Tuning the density of La (hcp) by biaxial strain in the (0001) plane

Target: a density of 6.199 g/cm³ (within 0.010 g/cm³) for La (hcp). The biaxial strain in the (0001) plane is varied and each setting is calculated with PET-OMat-S in UPET 0.3.1. The answer is limited to the computed settings, which are -0.8, 0, +0.8 and +1.6 %.

At 0 %, the starting point, the result is 6.127 g/cm³. So far the value is too low. It is known that stretching a crystal usually lowers its density. Accordingly -0.8 % is tried next and yields 6.197 g/cm³. This is within the tolerance of the target, and the search ends after two runs.